**Crystals that contain phosphorus screened for a target mean nearest-neighbour distance**

Calculations with SevenNet-0 in SevenNet 0.13.0 are used to identify which of 11 crystals that contain phosphorus has a mean nearest-neighbour distance of 2.2273 Å, to within 0.0200 Å. They are done one candidate at a time.

For all candidates, the mean atomic mass is known in advance:

| candidate | structure | mean atomic mass (u) |
|---|---|---|
| In8As5P3 | Pm | 86.6 |
| Na6BiP | P-6m2 | 47.2 |
| Sr3P4 | Fdd2 | 55.3 |
| NaAg4P2 | R-3m | 73.8 |
| Al4In2Sb4AsP | P3m1 | 77.5 |
| Be2SiGeAs2P2 | P1 | 41.3 |
| Al4GaB3P8 | Cm | 28.6 |
| Al2Ga2AsP3 | Cm | 45.2 |
| AlInP2 | P-4m2 | 50.9 |
| Al6SbAs4P | Cm | 51.2 |
| Mg2Ge2As3P | C2 | 56.2 |

Earlier results for crystals that contain phosphorus show that those with a higher mean atomic mass mostly have a larger mean nearest-neighbour distance. This guides the choice of the next candidate.

The first candidate is Al4GaB3P8, and its mean nearest-neighbour distance comes out as 2.1287 Å. The value is below the target, which points to a higher mean atomic mass. Accordingly, Be2SiGeAs2P2 (mean atomic mass 41.3 u) is calculated and gives 2.2289 Å. This agrees with the target of 2.2273 Å within the tolerance, which identifies the crystal sought after two runs.